## Candidates among crystals of three elements for a required density

For 12 crystals of three elements, the density is computed one by one with LDA using SIESTA 5.4.2, until a value of 4.1 g/cm³ within 0.3 g/cm³ is found.

For each candidate, the mean atomic mass is available in advance, as shown below.

```
candidate  structure  mean atomic mass (u)
GeSn4C3          R3m                  72.9
Ti3AgSe6       P-3m1                  72.5
Zr2AlSi2        Immm                  53.1
YIn3N4          Cmmm                  61.2
VGaGe2           R3m                  66.5
Li3Os4Si3       C2/m                  86.6
Ba2PbAs2      Cmc2_1                 126.3
CaMg14Nb       P-6m2                  29.6
AlGaBi2         P3m1                 128.7
AlAgS2         I-42d                  49.7
Ba4As2O       I4/mmm                 102.2
Hf4ZnSn         C2/m                 149.7
```

Earlier results for crystals of three elements show that a higher mean atomic mass mostly goes with a higher density. This is used to guide the choice of candidates.

The first crystal calculated is GeSn4C3, with a density of 6.5 g/cm³.

Since the result is too high, a lower mean atomic mass is required. The candidate Zr2AlSi2 (53.1 u) gives 5.3 g/cm³.

A straight line through the last two results puts the target at a mean atomic mass of about 33.3 u. Of the remaining candidates, CaMg14Nb comes nearest (29.6 u) and gives 2.3 g/cm³.

A straight line through the last two results puts the target at a mean atomic mass of about 43.7 u. Of the candidates left, AlAgS2 comes nearest, at 49.7 u. It gives 4.1 g/cm³.

The search is ended here, since this crystal is the one sought. It was found after four runs.